Which of 12 crystals of two elements has a volume per atom of 8.7 Å³, within 0.7 Å³? Candidates are calculated one at a time with revPBE+D3(BJ) in GPAW. The mean atomic mass of each candidate is already known:

```
candidate    structure  mean atomic mass (u)
NiSi2         fluorite                 38.29
TaN          rock salt                 97.48
ZnS           wurtzite                 48.72
PtS2         CdI2 type                 86.40
PbTe         CsCl type                167.40
MgB2            P6/mmm                 15.31
InPd         CsCl type                110.62
BN         zinc blende                 12.41
AlN          rock salt                 20.49
BP            wurtzite                 20.89
HgS        zinc blende                116.33
NbC          rock salt                 52.46
```

For crystals of two elements, the volume per atom is mostly larger where the mean atomic mass is higher, according to earlier results. The next candidate is chosen on this basis.

The first candidate is PbTe, with a volume per atom of 29.7 Å³. To lower the result, BP is tried, with a lower mean atomic mass of 20.89 u. It gives 11.3 Å³. This is too high, so the next candidate has a lower mean atomic mass: BN, with 12.41 u. It gives 5.8 Å³. To raise the result, AlN is tried, with a higher mean atomic mass of 20.49 u. It gives 8.2 Å³. This crystal is the one sought, and the search ends.